## Which of the crystals of two elements reaches a target mean nearest-neighbour distance

Candidates from a set of 13 crystals of two elements are calculated one at a time with AM05 in SIESTA 5.4.2, until one shows a mean nearest-neighbour distance of 2.97 Å within 0.02 Å.

For every candidate, the mean atomic mass is already known and appears in the following table.

\begin{tabular}{lrr}
\hline
candidate & structure & mean atomic mass (u) \\
\hline
NbTe & NiAs type & 110 \\
MgAg3 & Cu3Au type & 87 \\
WMo & CsCl type & 140 \\
Si5Ge7 & Cm & 54 \\
CaCl2 & fluorite & 37 \\
NbAl3 & I4/mmm & 43 \\
RuSi & P2\_13 & 65 \\
HgS & rock salt & 116 \\
Hf2Ag & I4/mmm & 155 \\
Pt3Rh & Cmmm & 172 \\
MgTe & NiAs type & 76 \\
Al4C3 & R-3m & 21 \\
BiSb & rock salt & 165 \\
\hline
\end{tabular}

The choice follows a trend from earlier results for crystals of two elements: those with a higher mean atomic mass mostly show a larger mean nearest-neighbour distance.

A first calculation for RuSi gives 2.39 Å.

Since the result is too low, the next candidate has a higher mean atomic mass. For BiSb (165 u), we obtain 3.17 Å.

A linear estimate from the last two points suggests a mean atomic mass near 139 u. The closest remaining candidate is WMo, at 140 u, giving 2.72 Å.

The straight line through the last two results meets the target at a mean atomic mass of about 154 u, so Hf2Ag, with 155 u, comes next. It gives 2.96 Å.

This crystal is the one sought, and the search ends.